For In2SbAs (P-6m2), the pressure is varied until the volume per atom equals 24.75 Å³ within 0.07 Å³. All runs use r2SCAN in VASP. No settings other than 0, 1, 2, 3 and 4 GPa are available for runs.

At 0 GPa, the first result is 25.91 Å³. The value so far is too high. Since pressure lowers the volume per atom, 2 GPa was run next. It gave 25.12 Å³. A straight line through the two latest results meets the target at about 2.9 GPa. The setting 3 GPa is taken as nearest and gives 24.77 Å³. This result lies within the tolerance, so no further runs are needed. Total: three runs.

All runs described above are listed below in the order in which they were made.

```json
[
  {"pressure (GPa)": 0, "volume per atom (Å³)": 25.91},
  {"pressure (GPa)": 2, "volume per atom (Å³)": 25.12},
  {"pressure (GPa)": 3, "volume per atom (Å³)": 24.77}
]
```